Problem: find the strain along [100] under uniaxial stress at which the uniaxial stress of InBi (Immm) reaches 0.22 GPa within 0.05 GPa. The uniaxial stress is calculated with MACE-MPA-0 in MACE 0.3.16. The set of permitted settings is restricted to -1, -0.5, +0.5 and +1 %.

The first run, at -1 %, gives -0.50 GPa. Present result: too low. Relevant relation: more stretching needs more tensile stress. Next setting: +0.5 %. Result at +0.5 %: 0.23 GPa. The result lies within the tolerance, so the search ends here. Exact 0.22 GPa: about +0.479 %, by interpolation between runs.